The aim is to find the biaxial strain in the (001) plane at which SnPbTeS (Pmm2) has a mean nearest-neighbour distance of 2.9482 Å, to within 0.0050 Å. Each trial setting is calculated with r2SCAN using VASP. Runs are available at -3, -1.5, 0, +1.5 and +3 % and at no other settings.

A first calculation at 0 % returns 2.9236 Å.

The value obtained so far is too low. Since stretching a crystal usually moves its atoms apart, the next run uses +1.5 %, which gives 2.9483 Å. The result is close enough to the target of 2.9482 Å, and no further runs are needed.